# Screening crystals that contain scandium for a wanted value of the density

Which of 15 crystals that contain scandium has a density of 7.463 g/cm³, within 0.100 g/cm³? The density is calculated for one candidate at a time with PET-MAD-S 1.6 in UPET.

For every candidate, the mean atomic mass is known in advance:

```
candidate,structure,mean atomic mass (u)
ScInCu2,Heusler,72
LaScSi2O7,C2,32
YScAlInN4,Cm,41
ScGa2N3,Cm,38
Sc3GaO6,R3,30
YScGa2N4,R3m,41
Sc2AlGaIn2N6,Pm,42
NaScAg2As2,P-62m,72
Sc3AlGa2N6,C2/m,32
YScAl2N4,Pmm2,30
ScTe,rock salt,86
Sc2AlBN4,Cm,23
ScAlGa2In4N8,C2,49
ScZrNi3Ru3,P-4m2,77
ScZr2HfCu4Si8,I4mm,55
```

A guide for the search comes from earlier results for crystals that contain scandium. Within this group, a higher mean atomic mass mostly goes with a higher density. Starting with ScAlGa2In4N8, the calculated density is 5.963 g/cm³. The value is too low, so the search turns to a higher mean atomic mass: ScInCu2, at 72 u, gives 7.428 g/cm³. This value satisfies the tolerance, and the search among the crystals stops with this one.